How the biaxial strain in the (0001) plane sets the mean nearest-neighbour distance of CdCl2 (R-3m)

Here we want to know what biaxial strain in the (0001) plane brings the mean nearest-neighbour distance of CdCl2 (R-3m) to 2.631 Å, within a tolerance of 0.001 Å. Each step is a calculation with LDA using CP2K. You cannot pick any value you like here. Runs are possible at -1.5, -0.75, 0, +0.75 and +1.5 %, and at no other settings.

Starting at -0.75 %, the result is 2.615 Å. So far the value is too low. Since stretching a crystal usually moves its atoms apart, the next setting should lie on the side this points to, so we try +0.75 %. It gives 2.625 Å. From the last two runs, a linear estimate puts the target at roughly +1.65 %. We take +1.5 %, the nearest available setting, and obtain 2.631 Å. Since this lies within the tolerance, no further runs are needed.